This search aims to find the pressure at which ZrTiN2 (P4/mmm) attains a Fermi velocity of 7.496 ×10⁵ m/s, to within 0.010 ×10⁵ m/s, using PBE calculations in SIESTA. Only the settings 0, 2, 4 and 8 GPa were available for the calculations, and any answer must be drawn from them.

A first calculation at 0 GPa gives 7.253 ×10⁵ m/s.

With the first run at a limit of the range and its value too low, the search could move in one direction only. It turned next to 2 GPa, and the result was 7.318 ×10⁵ m/s.

Following a linear estimate of about 7.5 GPa from the last two runs, we take the closest available setting, 8 GPa, which gives 7.496 ×10⁵ m/s.

The value is therefore acceptable, and the search concludes after three runs in total.